Using PBEsol in GPAW, we look for the strain along [0001] under uniaxial stress at which the mean nearest-neighbour distance of CoPd (R-3m) comes to 2.595 Å, with a tolerance of 0.001 Å. We can only run the calculations at -1.5, -1, -0.5 and 0 %.

We start at 0 % and obtain 2.610 Å.

So far the result is too high. We know that stretching a crystal usually moves its atoms apart. This points to -1 %, which yields 2.595 Å. Since the value is within the tolerance, the search ends.